The aim is to find the pressure at which the volume per atom of CoAgSi2 (Pmn2_1) reaches 13.756 Å³, within 0.030 Å³. This is determined with PBEsol calculations in VASP. Runs are available at 0, 1.5, 3 and 6 GPa and at no intermediate or further settings.

The first calculation is done at 6 GPa and gives 13.215 Å³. The result so far is too low. Since pressure lowers the volume per atom, the next run used 1.5 GPa, which gave 13.580 Å³. A linear estimate based on the last two runs gives −0.7 GPa. This is rounded to the nearest available setting, 0 GPa, which gives 13.742 Å³. This is within the tolerance, so the search ends after three runs.